Among 11 crystals of three elements, a crystal is sought whose band gap lies within 0.08 eV of 4.52 eV. The band gap is obtained candidate by candidate from revPBE+D3(BJ) calculations in CP2K. Before the present calculations, PBE had been used to relax the crystal structures. The search can draw on the mean atomic mass, which is known for each candidate and listed below.

\begin{tabular}{lrr}
\hline
candidate & structure & mean atomic mass (u) \\
\hline
Cu2PbO2 & C2/c & 73.3 \\
NaSbSe2 & Fd-3m & 75.7 \\
Ga3InSb4 & Cm & 101.4 \\
NaBiSe2 & Fd-3m & 97.5 \\
AlCuS2 & I-42d & 38.7 \\
GaInS3 & R3c & 56.1 \\
GaInSb2 & P-4m2 & 107.0 \\
AlGa5N6 & Cm & 38.3 \\
Rb2PbO3 & Cmc2\_1 & 71.0 \\
Al3GaO6 & R3 & 24.7 \\
Zn5Se2S3 & Cm & 58.1 \\
\hline
\end{tabular}

Earlier results for crystals of three elements show that those with a higher mean atomic mass mostly have a smaller band gap, and this guides the choice of candidates.

The search started from Rb2PbO3, for which the calculated band gap is 1.45 eV. The result lies below the target. Accordingly, Al3GaO6 was selected, whose mean atomic mass of 24.7 u is lower. Its calculation yielded 4.55 eV. This crystal meets the requirement, and the search is accordingly closed.